Target: a band gap of 1.327 eV, within 0.200 eV, among 11 crystals that contain aluminium. Candidates are computed one by one using PBE in FLEUR MaX-R8.1. The geometries come from an earlier PBEsol relaxation.

Each candidate with its known mean atomic mass:

| candidate | structure | mean atomic mass (u) |
|---|---|---|
| Al4PtRh | P4/mmm | 68 |
| ScAlO3 | R3c | 24 |
| Al2CuAg | P-3m1 | 56 |
| Ti6AlSiC4 | P-6m2 | 33 |
| Al2CuRu3 | P-3m1 | 70 |
| LaYAl2O6 | R32 | 38 |
| InAlN2 | R-3m | 42 |
| AlNi2W | Heusler | 82 |
| Al4Sb2AsP | P3m1 | 57 |
| Y2AlInN4 | Pmm2 | 47 |
| YSc4AlN6 | Pm | 32 |

Earlier results for crystals that contain aluminium show that those with a higher mean atomic mass mostly have a smaller band gap, which guides the choice.

We start with InAlN2, which gives 1.955 eV. Too high. Next is Al2CuAg, with the higher mean atomic mass of 56 u, giving 0.000 eV. By a straight line through the last two results, the target lies at a mean atomic mass of about 46 u. The closest remaining crystal, Y2AlInN4 (47 u), gives 1.385 eV. The result is within tolerance, so this is the crystal sought, and the search ends after three runs.